Which biaxial strain in the (110) plane brings the volume per atom of TaAl3 (I4/mmm) to 14.700 Å³ within 0.050 Å³? Runs with PBEsol in the unnamed plane-wave code answer this. Calculations exist for -3.6, -2.4, -1.2 and 0 % and for no other settings.

The first run, at 0 %, gives 15.581 Å³. The current value is too high, and stretching a crystal usually gives it more volume. We therefore try −2.4 % and get 14.962 Å³. A linear estimate from the last two runs points to about −3.4 %. We run the nearest setting, −3.6 %, and get 14.666 Å³. The result meets the tolerance. We stop here.